# Searching crystals of space group I4/mmm for a target density

The aim is to find, among 12 crystals of space group I4/mmm, one whose density comes to 6.42 g/cm³, within 0.20 g/cm³. I ran PET-OMAD-S in UPET 0.3.1 for one candidate at a time. I already had the mean atomic mass of each candidate. The list follows.

| candidate | mean atomic mass (u) |
|---|---|
| Cd3Te2Se | 112 |
| Hf2TiO6 | 56 |
| Nb2Mo | 94 |
| TaAl2Ru | 84 |
| Ba3Zr2O7 | 59 |
| LaRu2As2 | 98 |
| Ba3Mo2O7 | 60 |
| Zr4P4C | 56 |
| LaScGe | 85 |
| ZrTi2N3 | 38 |
| Zr4GeO10 | 40 |
| YSc2BN4 | 31 |

In my earlier results for crystals of space group I4/mmm, those with a higher mean atomic mass mostly also have a higher density. I used this to guide the choice, but only within crystals of space group I4/mmm.

First I calculated TaAl2Ru and got 9.26 g/cm³.

Since the result was too high, the next candidate needed a lower mean atomic mass. I chose Zr4GeO10, with 40 u, and got 6.29 g/cm³.

Since this result is within the tolerance, I stopped here. This is the crystal the search was for.